**Elastic constant C44 across crystals that contain sulfur: finding a suitable candidate**

Target: an elastic constant C44 of 21.84 GPa, within 3.00 GPa. Candidates: 14 crystals that contain sulfur. Method: PBEsol in Quantum ESPRESSO 7.5, one crystal per run. Earlier calculations give the following values of volume per atom for the candidates:

| candidate | structure | volume per atom (Å³) |
|---|---|---|
| BeS | zinc blende | 14.163 |
| ZnCd3S4 | P-43m | 23.273 |
| Al2CS | P-4m2 | 15.174 |
| Y2MgS4 | spinel | 24.064 |
| SrS | rock salt | 26.574 |
| Cs4SeS4 | P-43m | 36.557 |
| Be2HgS3 | P3m1 | 17.378 |
| Ca3SeS2 | P-6m2 | 23.473 |
| ZnAlAsS | R3m | 21.066 |
| ZnCd2TeS2 | P3m1 | 25.788 |
| Ca2MgSO6 | Fm-3m | 9.852 |
| Cd2HgSeS2 | I-4m2 | 26.139 |
| Mg2TeS | P3m1 | 27.480 |
| Mg3SeS2 | I-4m2 | 23.675 |

In earlier results for crystals that contain sulfur, candidates with a larger volume per atom mostly showed a lower elastic constant C44. That trend guides the selection here.

We start with ZnAlAsS. It gives 32.29 GPa.

Too high. We move to a crystal with a larger volume per atom, namely Ca3SeS2 (23.473 Å³), which gives 33.82 GPa.

Ca3SeS2 went the wrong way, contrary to the rule of thumb. Clearly the volume per atom does not decide everything here, and we carry on. To bring the value down toward the target, we try a larger volume per atom. Cd2HgSeS2, at 26.139 Å³, gives 23.43 GPa.

This crystal falls within the tolerance of the target, so the search ends with it.